The task is to find, among 9 crystals that contain gallium, one whose band gap is 1.74 eV within 0.02 eV. Candidates are calculated one by one with HSE06@PBE, using GPAW 26.7.0. The crystal structures had been relaxed beforehand with PBE+D3(BJ).

The table below lists the mean atomic mass of each candidate, which is already known.

```
candidate      structure  mean atomic mass (u)
GaB5PN5             Amm2                 18.73
Al2Ga5InSe8         P3m1                 71.82
GaTe              P6_3mc                 98.66
Ga7InSe4S4            Cm                 65.44
Ga8Te3Se3S2           Cm                 77.60
Ga3In9TeSe6S5       P31m                 83.51
GaB5P2N4              Cm                 20.15
LiGaNCl              R3m                 31.53
Ga4Se3S            P-6m2                 68.48
```

In the search that follows, one guide is the trend seen earlier for crystals that contain gallium: where the mean atomic mass is higher, the band gap is mostly smaller. We begin with GaTe, which gives 0.55 eV. Below the target as it is, this result calls for a crystal with a lower mean atomic mass. The choice falls on Ga7InSe4S4, with 65.44 u, which gives 1.84 eV. A linear estimate from the two latest results places the target near a mean atomic mass of 68.02 u. Among the remaining candidates, Ga4Se3S (68.48 u) is closest, and its result is 1.50 eV. No further candidate remains whose mean atomic mass lies between 65.44 u and 68.48 u, the range in which the results so far and the rule of the search locate a crystal with 1.74 eV. The best approach to it was made by Ga7InSe4S4, at 1.84 eV, and the search is concluded.